At which pressure does the density of BaSe (rock salt) reach 5.158 g/cm³, within 0.030 g/cm³? Calculations with optB88-vdW in CP2K can answer this. Runs were possible at a fixed set of settings only. These were 0, 1.5, 3 and 6 GPa.

We start at 0 GPa. The result is 4.820 g/cm³. The current value is too low. Here the physics helps, since pressure raises the density. The next setting is therefore 1.5 GPa. It gives 4.998 g/cm³. Fitting a straight line to the last two runs gives about 2.8 GPa. So the next run is at 3 GPa. It gives 5.159 g/cm³. This is close enough to the target of 5.158 g/cm³. The search stops after three runs.